Finding the strain along [110] under uniaxial stress that gives Ni3Pt3Sn2 (P-4m2) the desired density

This section follows a search for the strain along [110] under uniaxial stress that brings the density of Ni3Pt3Sn2 (P-4m2) to 14.53 g/cm³, with a tolerance of 0.01 g/cm³, based on PBEsol runs in Quantum ESPRESSO. Runs are available at -2.4, -1.6, -0.8 and 0 % and at no other settings, which means the setting in question can only be one of these.

The search begins at 0 %, where the result is 14.44 g/cm³. It is known that stretching a crystal usually lowers its density. With the current value too low, this pointed the search toward -0.8 %, and the run there gave 14.48 g/cm³.

Drawing a straight line through the two most recent points puts the target at roughly -1.80 %, and the run at -1.6 %, the nearest available setting, yields 14.53 g/cm³. This satisfies the tolerance, and the search is complete.